At which pressure does the mean nearest-neighbour distance of Nb2ZnSe6 (P4_2/mnm) reach 2.4649 Å within 0.0040 Å? Determined by calculations with PBEsol in CP2K 2026.2. Runs are possible only at 0, 2, 4, 6 and 8 GPa.

At 0 GPa the value is 2.5459 Å. The result is too high, and pressure usually brings the atoms closer together. The search therefore continues with 2 GPa, giving 2.5245 Å. The last two runs, joined by a straight line, put the target near 7.6 GPa. At 8 GPa, the closest setting available: 2.4640 Å. The search is complete after three runs, as this result lies within tolerance.